# Finding the pressure that gives LuNiSb (half-Heusler) a wanted elastic constant C11

For LuNiSb (half-Heusler), we look for the pressure that brings the elastic constant C11 to 267.57 GPa, within 3.00 GPa. Each setting is calculated with PBEsol, using VASP 6.6.1. The calculations are limited to 0, 2, 4 and 8 GPa, and no other settings are possible.

We start at 0 GPa and obtain 212.21 GPa. Next run: 2 GPa, which gives 227.05 GPa. It was chosen because the first run used a setting at one end of the range and gave too low a value, so all remaining candidates lie on one side. From the last two results, a straight line meets the target at roughly 7.5 GPa. The run at 8 GPa, the closest available, gives 269.31 GPa. The result falls within the tolerance. No further runs are needed.

For reference, here are the runs described above, listed in the order they were done.

```
pressure (GPa)  C11 (GPa)
0                  212.21
2                  227.05
8                  269.31
```